Finding the pressure that gives GeSn2C (P-4m2) a chosen Fermi velocity

For GeSn2C (P-4m2), what pressure gives a Fermi velocity of 3.96 ×10⁵ m/s within 0.01 ×10⁵ m/s? Calculations with PBEsol, done in the unnamed plane-wave code, will tell us. Runs were not possible at arbitrary settings. We could use 0, 2, 4 and 6 GPa and no others.

At 0 GPa, the starting point, the calculation yields 3.89 ×10⁵ m/s.

We started at the edge of the range of settings. That result was too low, which left only the settings on one side as candidates. Of these, 4 GPa came next, with a result of 3.98 ×10⁵ m/s.

The target lies between the results at 0 GPa and 4 GPa, so we next try 2 GPa, which lies between them. It gives 3.96 ×10⁵ m/s.

That is close enough to the target of 3.96 ×10⁵ m/s, and no further runs were needed. In total the search took three runs.